Task: find the biaxial strain in the (010) plane at which the volume per atom of MgZnO2 (Pmmn) reaches 9.823 Å³ within 0.020 Å³, using PET-OMat-S calculations in UPET 0.3.1. Runs are possible only at -2, -1, 0, +1 and +2 %.

The run at +2 % comes out at 10.141 Å³. The current value is too high. As stretching a crystal usually gives it more volume, +1 % is the setting to try next. It gives 10.034 Å³. Drawing a straight line through the last two results gives roughly -1.0 %. The closest setting, -1 %, yields 9.832 Å³. The result is close enough to 9.823 Å³, so the search is complete after three runs.